# Finding a target effective hole mass within crystals of space group Imm2

Which of 10 crystals of space group Imm2 has an effective hole mass of 0.8 mₑ, within 0.1 mₑ? The effective hole mass is calculated for one candidate at a time with PBEsol in VASP. The band gap of each candidate is known from earlier calculations and is listed in the following table.

| candidate | band gap (eV) |
|---|---|
| Al2InP3 | 1.423 |
| Si2GeSn3N8 | 0.860 |
| Ga3SbP2 | 0.643 |
| Zn2SiH2O5 | 3.175 |
| AgAu3Bi4O8 | 0.973 |
| Hg2SiH2O5 | 0.875 |
| BaSrMgO3 | 1.407 |
| BaGe6N8 | 2.909 |
| Cd2SiH2O5 | 2.211 |
| YSc2AlInN5 | 0.695 |

For crystals of space group Imm2, earlier results indicate that the effective hole mass is mostly larger when the band gap is larger. The search makes use of this. The first candidate is Zn2SiH2O5, with an effective hole mass of 2.6 mₑ. Since the result is too high, the next candidate should have a smaller band gap. We choose BaSrMgO3, with 1.407 eV, and obtain 1.1 mₑ. The last two results define a straight line that reaches the target at a band gap of about 1.053 eV. The nearest candidate still available is AgAu3Bi4O8, with 0.973 eV, and its result is 1.6 mₑ. The calculation for AgAu3Bi4O8 does not follow the rule of thumb, since the result moves away from the target. Other factors besides the band gap matter, so we continue. Since the result is too high, the next candidate should have a smaller band gap. We choose Ga3SbP2, with 0.643 eV, and obtain 0.1 mₑ. A linear estimate from the last two results places the target near a band gap of 0.797 eV. The closest remaining candidate is Si2GeSn3N8 (0.860 eV), which yields 0.8 mₑ. This crystal matches the target of 0.8 mₑ within the tolerance and is the one that was looked for.